Determination of the pressure required for a target volume per atom in AlB2N3 (Cm)

The aim was to identify the pressure at which AlB2N3 (Cm) has a volume per atom of 9.040 Å³, within 0.030 Å³. To this end, rev-vdW-DF2 calculations were carried out with VASP. The search is limited to the values 0, 1.5, 3 and 4.5 GPa, at which calculations can be performed.

At 0 GPa, a value of 9.220 Å³ was obtained. The value obtained so far was too high. Since pressure lowers the volume per atom, the search moved to 1.5 GPa, which gave 9.041 Å³. The target of 9.040 Å³ is thus met within the tolerance, and the search was concluded after two runs.